Finding the biaxial strain in the (100) plane that gives Si3Sn2 (Imm2) a chosen density

The question now is at which biaxial strain in the (100) plane the density of Si3Sn2 (Imm2) reaches 4.157 g/cm³, to within 0.005 g/cm³. I answer it with GFN1-xTB calculations in tblite. I can only run the calculation at -1, -0.5, 0, +0.5 and +1 %, so I will restrict the search to these settings.

To start, I take +1 % and get 4.109 g/cm³.

I have a value that is too low. Because stretching a crystal usually lowers its density, the next setting to try is +0.5 %, and it yields 4.132 g/cm³.

A linear estimate based on the last two runs points to about −0.04 %. At 0 %, the nearest available setting, the result is 4.155 g/cm³.

This is near enough to 4.157 g/cm³, and the search is finished.